# The pressure at which In3Ni2Pd (Cmmm) reaches a target lattice parameter c

For In3Ni2Pd (Cmmm), we search for the pressure that gives a lattice parameter c of 4.3238 Å within 0.0060 Å. The calculations use PET-OMAD-S in UPET. The available settings are 0, 3, 6 and 12 GPa, and no others.

The search begins at 6 GPa, where the result is 4.2903 Å. So far the result is too low, and pressure usually shortens the lattice parameters. The search therefore continues with 0 GPa and obtains 4.3621 Å. A straight line through the two latest results crosses the target near 3.2 GPa. We therefore calculate at 3 GPa, the nearest setting, and get 4.3244 Å. The value falls within the tolerance, and the search concludes here.